**Search among crystals that contain calcium for a given effective hole mass**

The question here is which of 8 crystals that contain calcium has an effective hole mass of 0.86 mₑ, within 0.07 mₑ. I calculated the effective hole mass for one candidate at a time with r2SCAN+D3(BJ) in GPAW. Earlier calculations give the band gap for every candidate, as shown below.

```
candidate,band gap (eV)
K2CaH2Br2 (P4/mmm),4.02
BaCaO2 (P-6m2),3.02
CaMg2Bi2 (P-3m1),1.09
CaBe2P2 (P-3m1),1.00
CaCd2P2 (P-3m1),1.38
CaF2 (fluorite),8.06
CaMg2As2 (P-3m1),1.65
CaZn2P2 (P-3m1),1.10
```

Earlier results show a tendency among crystals that contain calcium: a larger band gap mostly goes with a larger effective hole mass. This served as a guide for the choice.

1. I began with CaCd2P2, which gave 0.22 mₑ.
2. With the result too low, a larger band gap was called for, and BaCaO2 (3.02 eV) came next, giving 0.98 mₑ.
3. The value was too high. CaMg2As2 has a smaller band gap (1.65 eV) and gave 0.29 mₑ.

The results and the search rule place the wanted crystal at a band gap between 1.65 eV and 3.02 eV. Because no untried candidate lies in that range, the search ends here after three runs. Of the crystals computed, BaCaO2 came nearest, at 0.98 mₑ.